The task is to determine the share of Se replaced by Te that brings the lattice parameter c of Sb4Se3S3 (P2_1/m) to 12.0712 Å, allowing a deviation of 0.0900 Å. Each run is a MACE-MPA-0+D3(BJ) calculation in MACE. Consider only 0, 16.7, 66.7, 83.3 and 100 %, since runs at any other setting are not possible here.

A first calculation at 16.7 % gives 11.7965 Å. The value is below the target, and a single point gives no direction. We therefore try 83.3 %, which gives 12.4170 Å.

A straight line through the last two runs reaches the target at about 46 %. The nearest available setting is 66.7 %, which gives 12.2290 Å. The target 12.0712 Å is bracketed by the adjacent settings 16.7 % and 66.7 %, but no setting gives a result within the tolerance. Of the two, 66.7 % is closer, at 12.2290 Å. A linear estimate places the target at about 48 %.

For reference, every run is collected in the following table, in order of execution.

```json
[
  {"share replaced (%)": 16.7, "c (Å)": 11.7965},
  {"share replaced (%)": 83.3, "c (Å)": 12.4170},
  {"share replaced (%)": 66.7, "c (Å)": 12.2290}
]
```